The question is which of 12 films with (010) faces has a minimum direct gap of 1.837 eV, within 0.100 eV. The minimum direct gap is calculated with r2SCAN in the unnamed plane-wave code, one candidate at a time.

The mean nearest-neighbour distance of every candidate is available from previous calculations, listed below.

```json
[
  {"candidate": "Li2O(010)", "crystal structure": "Pnma", "film": "6.2 Å", "mean nearest-neighbour distance (Å)": 1.856},
  {"candidate": "Zn2SiO4(010)", "crystal structure": "Pbam", "film": "14.0 Å", "mean nearest-neighbour distance (Å)": 1.834},
  {"candidate": "MgGeP2(010)", "crystal structure": "Pna2_1", "film": "4.1 Å", "mean nearest-neighbour distance (Å)": 2.279},
  {"candidate": "YGaIn2N4(010)", "crystal structure": "Cm", "film": "8.9 Å", "mean nearest-neighbour distance (Å)": 2.027},
  {"candidate": "LaSi(010)", "crystal structure": "Pnma", "film": "4.0 Å", "mean nearest-neighbour distance (Å)": 2.686},
  {"candidate": "TaNbO5(010)", "crystal structure": "P2_1/m", "film": "9.6 Å", "mean nearest-neighbour distance (Å)": 1.870},
  {"candidate": "SrW2O6(010)", "crystal structure": "C2/m", "film": "13.2 Å", "mean nearest-neighbour distance (Å)": 1.933},
  {"candidate": "CdPbAsP(010)", "crystal structure": "Cc", "film": "12.9 Å", "mean nearest-neighbour distance (Å)": 2.593},
  {"candidate": "Na2HfZnO4(010)", "crystal structure": "C2/m", "film": "4.7 Å", "mean nearest-neighbour distance (Å)": 2.041},
  {"candidate": "Ba2SrS3(010)", "crystal structure": "Immm", "film": "9.3 Å", "mean nearest-neighbour distance (Å)": 3.080},
  {"candidate": "KClO3(010)", "crystal structure": "P2_1/m", "film": "16.8 Å", "mean nearest-neighbour distance (Å)": 1.741},
  {"candidate": "Y2Sc3AlN6(010)", "crystal structure": "C2/m", "film": "9.7 Å", "mean nearest-neighbour distance (Å)": 2.094}
]
```

Looking at earlier results for films with (010) faces, the ones with a larger mean nearest-neighbour distance mostly show a smaller minimum direct gap, so the mean nearest-neighbour distance serves as a guide in the choice. Starting with LaSi(010), the result is 0.569 eV. Too low. A smaller mean nearest-neighbour distance should help, so MgGeP2(010) is next, with a mean nearest-neighbour distance of 2.279 Å, and it gives 1.800 eV. So this crystal is the one, found after two runs.